Goal: an elastic constant C44 of 114.83 GPa, within 3.00 GPa, among 13 crystals of the CsCl type. Candidates are run singly with SevenNet-l3i5 in SevenNet 0.13.0.

The candidates and their volumes per atom, from earlier calculations:

| candidate | volume per atom (Å³) |
|---|---|
| AlCo | 11.63 |
| HfCu | 16.93 |
| AlIr | 13.73 |
| PtSn | 19.31 |
| YCu | 21.04 |
| SrTl | 34.81 |
| AlRh | 13.58 |
| InPd | 18.12 |
| SrMg | 36.79 |
| ZnAu | 16.27 |
| VMn | 11.88 |
| ScRu | 16.61 |
| TiRu | 14.67 |

Among crystals of the CsCl type, a larger volume per atom has mostly gone with a lower elastic constant C44 in earlier results. The search uses this to choose candidates.

The first candidate is VMn, with an elastic constant C44 of 49.77 GPa.

The result is below target. Next is AlCo, with a smaller volume per atom of 11.63 Å³, giving 115.86 GPa.

AlCo yields 115.86 GPa and satisfies the target of 114.83 GPa.